We look for the pressure that brings the lattice parameter a of Ca2CuSbO4 (P4/mmm) to 4.09 Å. A deviation of 0.01 Å is allowed. The method is MACE-MPA-0, in MACE. Runs are possible only at 0, 5, 10, 15 and 20 GPa.

At 0 GPa, the first run gives 4.16 Å. The result is too high. Recall that pressure usually shortens the lattice parameters. We therefore try 5 GPa and get 4.12 Å.

The last two runs give a straight line. It reaches the target at about 8.8 GPa. We run at 10 GPa, the nearest setting, and get 4.09 Å. The value lies within the tolerance, so we stop.

All runs described above are listed here in order.

```
pressure (GPa),a (Å)
0,4.16
5,4.12
10,4.09
```